At what biaxial strain in the (001) plane does the volume per atom of Zn8Te3Se3S2 (Pm) reach 23.29 Å³, within 0.08 Å³? This is determined by calculations with PBE in VASP. Calculations are possible at -4.5, -3, -1.5 and 0 % and at no other settings.

The initial run at −1.5 % gives a value of 24.33 Å³.

As stretching a crystal usually gives it more volume, and the present result is too high, the setting −3 % lies on the appropriate side. Its run gives 23.80 Å³.

By a linear estimate from the last two runs, the target lies near −4.4 %. The closest available setting, −4.5 %, gives 23.28 Å³.

This agrees with the target of 23.29 Å³ within the tolerance. The search stops.